Among 11 crystals of space group Pm, one is sought whose Young's modulus lies within 8.0 GPa of 96.6 GPa. Candidates are calculated one after the other, using PET-OMat-S in UPET. The volumes per atom of the candidates come from earlier calculations. They are as follows.

```
candidate    volume per atom (Å³)
PdPtGe                     15.714
TiNb5CrWC4                 13.360
V3Ga3N8                    12.893
Fe2Ni3Pd3                  12.866
ScInN2                     12.284
Ni5Pd2PtSi8                13.302
Al3GaInSb5                 31.392
InCuAg4Sn2                 20.025
Fe2CoPtB4                   8.630
Si7Ge8Sn                   22.819
HfTi2WSi4                  15.240
```

Earlier results for crystals of space group Pm show that a larger volume per atom mostly goes with a lower Young's modulus. This guides the choice of candidates.

Starting with InCuAg4Sn2 gives 35.8 GPa.

This is too low. A crystal with a smaller volume per atom is next: PdPtGe, with 15.714 Å³. It gives 100.4 GPa.

This crystal is the match. The search took two runs.